The question here is which of 13 crystals of three elements has a maximum zone-centre phonon frequency without LO shift of 569.88 cm⁻¹, within 20.00 cm⁻¹. The maximum zone-centre phonon frequency without LO shift was calculated with MACE-MPA-0 in MACE, for one candidate at a time. For each candidate, the volume per atom is already known from earlier calculations, as listed below.

```
candidate	volume per atom (Å³)
Ti3CoSi4 (Pm)	13.9
Na3LiI4 (P-43m)	42.8
Li2SnPb (P4/mmm)	21.8
Nb3W2Mo (P3m1)	16.9
LuZrN2 (R-3m)	12.6
Ta4Al3C6 (P6_3/mmc)	11.2
Co2PdB (Pnma)	10.6
TiVC (P4/nmm)	11.5
Hf2Ag2O5 (P4/mmm)	15.0
ZnSiPb (P6_3/mmc)	22.3
Ta5Mo3N8 (Amm2)	10.7
In2CuSn3 (P6_3/mmc)	26.3
Mn6TeSe5 (R32)	20.7
```

For crystals of three elements, earlier results indicate that the maximum zone-centre phonon frequency without LO shift is mostly lower where the volume per atom is larger. The choice of candidates follows this trend.

1. Starting with TiVC, we obtain a maximum zone-centre phonon frequency without LO shift of 620.27 cm⁻¹.
2. The value lies above the target. A crystal with a larger volume per atom is therefore next: Ti3CoSi4, whose volume per atom is 13.9 Å³. It gives 412.00 cm⁻¹.
3. From the last two results, a straight line suggests a volume per atom of about 12.1 Å³. The nearest candidate still available is LuZrN2, with 12.6 Å³, and its result is 554.48 cm⁻¹.

The search is complete: this is the crystal being looked for.